This search looks for the pressure that gives La2AlRuO6 (P4/mmm) a volume per atom of 11.5 Å³, within 0.1 Å³. All runs use PBEsol in VASP. Calculations can be done for 0, 4, 8 and 16 GPa and for no other settings.

The search starts at 16 GPa, which gives 10.7 Å³.

The result is too low. From physics, pressure lowers the volume per atom. That points to 4 GPa as the next setting. 4 GPa gives 11.2 Å³.

A straight line through the last two runs reaches the target at about -3.2 GPa. The nearest available setting is 0 GPa. It gives 11.4 Å³.

This lies within the tolerance. The search ends.